## Tuning of AlGaBiAs (I2_12_12_1) toward a target density by means of the biaxial strain in the (001) plane

The question addressed here is which biaxial strain in the (001) plane yields a density of 5.925 g/cm³ for AlGaBiAs (I2_12_12_1), within 0.010 g/cm³. It is answered by PBEsol calculations in VASP. The set of settings for which runs are possible is limited to -2, -1, 0, +1 and +2 %.

At 0 %, a value of 5.870 g/cm³ is obtained.

Because stretching a crystal usually lowers its density, and the current value is too low, the search was moved to -2 %. There, 5.991 g/cm³ was obtained.

A linear estimate from the last two runs places the target at about -0.9 %. The calculation is therefore performed at -1 %, the closest available setting, and yields 5.927 g/cm³.

Since the deviation from 5.925 g/cm³ is within the tolerance, this setting was accepted and the search was terminated after three runs.

The runs are summarized below in chronological order.

```
strain (%),density (g/cm³)
0,5.870
-2,5.991
-1,5.927
```